We look for the strain along [001] under uniaxial stress that gives AlInP2 (P-4m2) a minimum direct gap of 1.611 eV, to within 0.004 eV. Each run is a PBEsol calculation in VASP. Each run must use one of the listed settings. These are 0, +0.8, +1.6 and +2.4 %.

We start at 0 %. The result is 1.656 eV. The first run used the setting at one end of the range. Its result was too high. Only settings on one side remain, so +0.8 % comes next. It gives 1.644 eV. The linear estimate from the last two runs is +3.00 %. Nearest to that is +2.4 %, which gives 1.572 eV. A straight line through the last two runs reaches the target near +1.53 %. The closest available setting is +1.6 %. It gives 1.609 eV. The result matches 1.611 eV within the tolerance. We stop here.